# Choosing the pressure for a target minimum direct gap in HfSn3O8 (P-42m)

Our goal here: a minimum direct gap of 2.505 eV for HfSn3O8 (P-42m), within 0.010 eV, by choosing the right pressure. All runs are done with SCAN in VASP 6.6.1. You can pick from 0, 2, 4 and 6 GPa, and no other settings are possible for the runs.

The first setting is 0 GPa, which gives 2.435 eV. The first run, at the outermost setting, gave a value that is too low. With that, the search can only move in one direction. Next comes 4 GPa, with a result of 2.567 eV. Drawing a straight line through the last two results, the target lies near 2.1 GPa. The nearest available setting, 2 GPa, gives 2.502 eV. This value is close enough to the target, and we stop after three runs.

The table below lists every run described above, in the order in which it was made.

| pressure (GPa) | minimum direct gap (eV) |
|---|---|
| 0 | 2.435 |
| 4 | 2.567 |
| 2 | 2.502 |